# Finding the pressure at which SrO (rock salt) reaches a target density

The density of SrO (rock salt) depends on the pressure. Runs with PBEsol in SIESTA are used to find where it comes to 5.359 g/cm³, within 0.030 g/cm³. Runs can only be done at 0, 3, 6, 9 and 12 GPa. Nothing in between is available.

At 0 GPa, the first calculation yields 5.080 g/cm³. The value so far is too low. Since pressure raises the density, the next run moves to 6 GPa, which gives 5.374 g/cm³.

This lies within the tolerance, and the search ends. An exact value of 5.359 g/cm³ would lie at about 5.69 GPa, by interpolation between runs.